**Finding the biaxial strain in the (001) plane that gives RbClO4 (F-43m) a target volume per atom**

Goal: a volume per atom of 19.848 Å³ for RbClO4 (F-43m), within 0.050 Å³, by varying the biaxial strain in the (001) plane. All runs use PBE in CP2K. Runs are possible only at -1.2, 0, +1.2 and +2.4 %.

The first run, at 0 %, gives 20.140 Å³. With the value too high, the search moves toward -1.2 % because stretching a crystal usually gives it more volume. That run gives 19.831 Å³.

With this result inside the tolerance, the search for 19.848 Å³ is complete. By interpolation, the setting for exactly 19.848 Å³ is about -1.13 %.